Here we search 12 crystals of space group P6/mmm for one with a density of 5.399 g/cm³, accepting a deviation of 0.200 g/cm³. The calculations, made one candidate at a time, use LDA in CP2K.

The following table lists the known mean atomic mass of each crystal.

<table>
<tr><th>candidate</th><th>mean atomic mass (u)</th></tr>
<tr><td>KAl9Co2</td><td>33</td></tr>
<tr><td>KMg9Co2</td><td>31</td></tr>
<tr><td>InTlSb4</td><td>134</td></tr>
<tr><td>LaHg2</td><td>180</td></tr>
<tr><td>KIn9Co2</td><td>99</td></tr>
<tr><td>MgB2</td><td>15</td></tr>
<tr><td>FeSn</td><td>87</td></tr>
<tr><td>SnSb</td><td>120</td></tr>
<tr><td>YSi2</td><td>48</td></tr>
<tr><td>Ge2Sn</td><td>88</td></tr>
<tr><td>LaGe2</td><td>95</td></tr>
<tr><td>KGa9Co2</td><td>65</td></tr>
</table>

It helps to know a trend seen in earlier results for crystals of space group P6/mmm: a higher mean atomic mass usually comes with a higher density. We rely on this trend when picking candidates. To begin with, we calculate MgB2 and find a density of 2.715 g/cm³. The result falls short of the target. Following the rule of thumb, we move to a higher mean atomic mass and calculate KGa9Co2, whose mean atomic mass is 65 u. The result is 6.575 g/cm³. Assuming a straight line through the two most recent points, the target should correspond to a mean atomic mass of about 50 u. We therefore calculate YSi2, whose mean atomic mass of 48 u is closest, and obtain 4.447 g/cm³. In summary, the search closes without a result. The results so far and the guiding rule point to a mean atomic mass between 48 u and 65 u, but no untried candidate lies in that range. Across three runs, the closest value was 4.447 g/cm³, obtained for YSi2.